For Si7Ge (Pm), the goal is a mean nearest-neighbour distance of 2.3621 Å, with a tolerance of 0.0010 Å. The setting to vary is the strain along [001] under uniaxial stress, and each run is an r2SCAN calculation in GPAW 26.7.0. The available runs cover -2.4, -1.2, 0, +1.2 and +2.4 % and nothing in between.

A first run at 0 % returns 2.3591 Å. It is known that stretching a crystal usually moves its atoms apart. With the current value too low, the search moves to +1.2 % and obtains 2.3666 Å. No setting reaches the target of 2.3621 Å. It lies between the results for the neighbouring settings 0 % and +1.2 %, but neither is within the tolerance. The closer of the two is 0 %, with 2.3591 Å, and a straight line between the two results meets the target at about +0.5 %.